Calculations with PBEsol in CP2K are used to find, among 9 films that contain tantalum, a crystal whose electron affinity equals 4.0 eV to within 0.1 eV. Only one candidate is calculated at a time.

Values of band gap from earlier calculations are given below for all candidates.

```
candidate	crystal structure	film	band gap (eV)
LiTaO3(11-20)	R3c	7.7 Å	3.180
TaCuS3(001)	Pnma	17.5 Å	0.300
Ta2O5(110)	Cmmm	3.7 Å	2.852
TaAlO4(001)	C2/m	6.1 Å	4.390
Li2TaSbO6(11-20)	R-3	7.8 Å	2.079
LaTaO4(001)	P2_1/c	3.8 Å	4.222
TaSeN(001)	P2_1/c	11.2 Å	0.181
ScTaO4(001)	P2/c	7.7 Å	3.007
SrTa2O6(11-20)	P-31m	10.6 Å	4.317
```

Among films that contain tantalum, earlier results indicate that the electron affinity is mostly smaller where the band gap is larger. This trend was used in selecting candidates. The search is started with ScTaO4(001), which gives 3.6 eV. With the result below the target, Ta2O5(110) is selected next for its smaller band gap of 2.852 eV. This yields 4.0 eV. As this value lies within the tolerance of the target, the search among the crystals was concluded with this candidate.